## Finding the biaxial strain in the (0001) plane that gives Na5BrCl4 (R-3m) a chosen strain normal to the plane

For Na5BrCl4 (R-3m), the task is to find the biaxial strain in the (0001) plane at which the strain normal to the plane equals 2.138 % to within 0.200 %. The runs below are LDA calculations done in CP2K 2026.2. Calculations are available at -2.4, -1.2, +1.2 and +2.4 % and at no other settings.

We start at +1.2 %. This gives -1.141 %. We know that a crystal that is stretched in a plane usually gets thinner across it. With the current value too low, this points to -2.4 % as the next setting, which gives 2.216 %. This meets the tolerance, and the search finishes.